Which pressure brings the minimum direct gap of Li2Se (antifluorite) to 3.89 eV within 0.03 eV? PBE+D3 runs in PySCF 2.15.1 decide it. Before these runs, each structure was relaxed with PBEsol. Only 0, 1.5, 3 and 6 GPa are available as settings.

Start at 0 GPa, giving 3.53 eV. Too low at the first run, which used the outermost setting. The next run therefore uses 3 GPa and gives 3.88 eV. This lies within tolerance. No further runs are needed.